# Finding the biaxial strain in the (0001) plane at which ZrCo6Si3Ge3 (P-6m2) reaches a target density

Problem: for ZrCo6Si3Ge3 (P-6m2), which biaxial strain in the (0001) plane brings the density to 7.443 g/cm³ within 0.010 g/cm³? Each trial is an r2SCAN calculation in VASP 6.6.1. Only the settings 0, +0.8, +1.6 and +2.4 % can be used for runs.

Run 1, at +1.6 %, gives 7.532 g/cm³.

The value is too high. We know that stretching a crystal usually lowers its density, so +2.4 % is the setting to try, and it yields 7.447 g/cm³. This is within the tolerance, and the search stops here, after two runs.